The biaxial strain in the (0001) plane is sought at which the mean nearest-neighbour distance of AlInAs2 (R3m) comes to 2.516 Å, to within 0.002 Å. Runs use PBE with VASP. The answer is limited to the computed settings, which are -2.4, -1.2, 0, +1.2 and +2.4 %.

The search begins at 0 % with a result of 2.528 Å. The current result is too high, and stretching a crystal usually moves its atoms apart. The search therefore moves to -2.4 %. This gives 2.507 Å. By linear estimate from the last two runs, the target lies near -1.4 %. The run at -1.2 %, the closest setting available, gives 2.517 Å. The result meets the target of 2.516 Å within the tolerance. The search is complete.